A target Young's modulus among crystals of three elements

Among 10 crystals of three elements, we look for one whose Young's modulus is 84.0 GPa, allowing 10.0 GPa. Each candidate's Young's modulus is calculated in turn using PET-MAD-S 1.6 in UPET 0.3.1.

The following table gives the mean nearest-neighbour distance of every candidate, as found in earlier calculations.

| candidate | structure | mean nearest-neighbour distance (Å) |
|---|---|---|
| W3MoSe12 | P4/mmm | 2.44 |
| Pb3Se2S | P-3m1 | 3.04 |
| Ga3InSb4 | P-43m | 2.69 |
| Y2Sc5N7 | R-3m | 2.29 |
| WMo2S9 | P-3m1 | 2.32 |
| Ca2Cl3F | Pmn2_1 | 2.55 |
| Sn4Se3S5 | Cm | 2.62 |
| Nb2SiC | R-3m | 2.32 |
| Nb6BiSb | Pm-3 | 2.71 |
| ZrMoN2 | C2/m | 2.19 |

To decide which candidate to try, we rely on earlier results for crystals of three elements, in which those with a larger mean nearest-neighbour distance mostly have a lower Young's modulus.

The first candidate is W3MoSe12, whose Young's modulus comes out at 65.1 GPa.

Since the result is below the target, we turn to a crystal with a smaller mean nearest-neighbour distance, namely WMo2S9 (2.32 Å). It gives 86.7 GPa.

This is the crystal we were looking for, so the search ends here after two runs.